### Searching among sheets that contain bromine for a wanted electron affinity

Using PBE+D3(BJ) in VASP 6.6.1, we calculate the electron affinity of one candidate at a time, looking among 11 sheets that contain bromine for one that gives 4.06 eV within 0.06 eV. From earlier calculations, we already know the band gap of each candidate. They are listed here.

```json
[
  {"candidate": "CaCdBr4", "form": "2 layers", "band gap (eV)": 3.255},
  {"candidate": "NaLiNb2Br12", "form": "single layer", "band gap (eV)": 1.484},
  {"candidate": "LiCuBr2", "form": "single layer", "band gap (eV)": 2.439},
  {"candidate": "ScAgBr4", "form": "single layer", "band gap (eV)": 1.338},
  {"candidate": "GdYBr6", "form": "single layer", "band gap (eV)": 2.353},
  {"candidate": "BiBr3", "form": "2 layers", "band gap (eV)": 2.828},
  {"candidate": "ZnCdBr4", "form": "single layer", "band gap (eV)": 3.348},
  {"candidate": "NbSe2Br2", "form": "2 layers", "band gap (eV)": 0.953},
  {"candidate": "SbBr3", "form": "single layer", "band gap (eV)": 2.473},
  {"candidate": "MgZnBr4", "form": "2 layers", "band gap (eV)": 3.461},
  {"candidate": "GaSBr", "form": "2 layers", "band gap (eV)": 1.439}
]
```

Among sheets that contain bromine, earlier results show that the electron affinity is mostly smaller when the band gap is larger. This guides our choice of candidate.

We start with ScAgBr4. The calculation gives 4.61 eV. To bring the value down toward the target, we try GdYBr6, with a larger band gap of 2.353 eV. The result is 5.11 eV. This is a reminder that a rule of thumb can fail: GdYBr6 took us further from the target. The band gap is not the only factor, so we keep searching. To bring the value down toward the target, we try MgZnBr4, with a larger band gap of 3.461 eV. The result is 3.64 eV. A linear estimate from the last two results suggests a band gap of about 3.144 eV. Among the crystals still left, CaCdBr4 is nearest, at 3.255 eV. Its result is 4.09 eV. This is within the tolerance of the target, so this crystal is the one we were looking for.